# Screening crystals that contain vanadium for a specified formation energy

The question in this section is which of 10 crystals that contain vanadium has a formation energy of −0.43 eV/atom, to within 0.02 eV/atom. The formation energy was calculated one candidate at a time with HSE06 in the unnamed plane-wave code.

For each of the candidates, the volume per atom is known from previous calculations. These values are given below.

\begin{tabular}{lrr}
\hline
candidate & structure & volume per atom (Å³) \\
\hline
MgVN2 & P3m1 & 10.349 \\
ZrV2C & Cmcm & 12.687 \\
VMoGe4 & Cmme & 14.564 \\
VW2N3 & R32 & 9.484 \\
Nb5VNi2 & P-4m2 & 15.540 \\
V2In & I4/mmm & 15.720 \\
ZrHfV4 & Cm & 16.328 \\
V2GaC & R-3m & 11.729 \\
VMo2 & I4/mmm & 14.518 \\
VW2 & I4/mmm & 14.810 \\
\hline
\end{tabular}

Among crystals that contain vanadium, previous results show that the formation energy is mostly higher where the volume per atom is larger, so the choice was guided by the volume per atom.

The calculation for V2GaC, the first candidate, gives −0.56 eV/atom.

Since the result is too low, I moved to ZrV2C, whose volume per atom is larger at 12.687 Å³, and this gives −0.42 eV/atom.

Since this is within the tolerance, the search ended here with the crystal that was being looked for, having needed two runs.